**What pressure gives YNbO4 (Cmmm) the wanted maximum zone-centre phonon frequency without LO shift**

For YNbO4 (Cmmm) I look for the pressure that brings the maximum zone-centre phonon frequency without LO shift to 785 cm⁻¹, give or take 1 cm⁻¹, using PBEsol in Quantum ESPRESSO. I can only run the calculations at 0, 1.5, 3 and 4.5 GPa.

The first setting I try is 4.5 GPa. Result: 809 cm⁻¹. My first run was at one end of the range of settings, and its value came out too high. That leaves only settings on one side, so I ran 3 GPa next. It gives 801 cm⁻¹. Taking the last two points as a straight line puts the target at roughly 0.0 GPa, so I go to 0 GPa, the nearest setting. It gives 785 cm⁻¹. This is close enough to 785 cm⁻¹, and the search ends.